Below, 12 crystals that contain magnesium are examined one at a time until one has a formation energy within 0.080 eV/atom of −0.360 eV/atom. Each formation energy is calculated with MACE-MPA-0+D3(BJ) in MACE 0.3.16.

Earlier calculations give the mean nearest-neighbour distance for every candidate, as shown in the following table.

```
candidate       structure  mean nearest-neighbour distance (Å)
Mg3Zn5O8             P3m1                                1.981
MgPbO2               Amm2                                2.165
Ca3MgSi2            Pn-3m                                2.978
Mg2TeSe              P3m1                                2.622
Mg2ZnCdCl8            P-1                                2.505
MgZn2Te3             P3m1                                2.675
Mg2Zn4GaIn3O12         Pm                                2.004
MgZn2O3              P3m1                                1.982
Li2MgO2             P-3m1                                1.967
Mg2GeSnO6              R3                                1.962
Mg2TaAlO6          P4/mmm                                1.993
MgZnIn4O8           F-43m                                2.077
```

The choice is guided by what earlier results show for crystals that contain magnesium: where the mean nearest-neighbour distance is larger, the formation energy is mostly higher as well. The search begins with Mg2TeSe, and the result is −1.011 eV/atom. Since the value falls short of the target, Ca3MgSi2 was taken next because of its larger mean nearest-neighbour distance of 2.978 Å. The result is −0.351 eV/atom. So this is the crystal that was looked for, and no further candidates need to be checked.